Tuning the lattice parameter c of ZnCd3Te3Se (R3m) by pressure

Calculations with PET-OMat-S, run in UPET 0.3.1, were set up to find the pressure at which the lattice parameter c of ZnCd3Te3Se (R3m) reached 44.3774 Å, give or take 0.0200 Å. Only a fixed set of settings was available for the simulations: 0, 0.5, 1 and 1.5 GPa.

A first calculation at 1 GPa yielded 44.2137 Å. The value so far was too low. Since pressure usually shortens the lattice parameters, the next run used 0.5 GPa, which gave 44.3779 Å. This result fell within the tolerance, so no further runs were needed. In all, the search took two runs. Interpolating between the runs, exactly 44.3774 Å would have been reached at about 0.502 GPa.